Goal: find the strain along [010] under uniaxial stress at which the uniaxial stress of TiTa2WSi4 (Pmm2) equals -1.78 GPa to within 0.20 GPa. Method: PET-OMAD-S calculations in UPET 0.3.1. The available settings are -1, -0.5, +0.5 and +1 %. Values between them cannot be run.

Starting at +0.5 %, the calculation gives 0.84 GPa.

At this point the result is too high. It is known that more stretching needs more tensile stress. Applying this, the next setting is -0.5 %, and the run gives -1.33 GPa.

The target is not yet reached, but the direction is correct. The next setting is -1 %, which gives -2.29 GPa.

The target of -1.78 GPa lies between the results of -1 % and -0.5 %. These two settings are neighbours, so there is nothing left to try between them, and neither result is within the tolerance. The closer result belongs to -0.5 %, at -1.33 GPa. By linear interpolation, the target would be reached at about -0.73 %.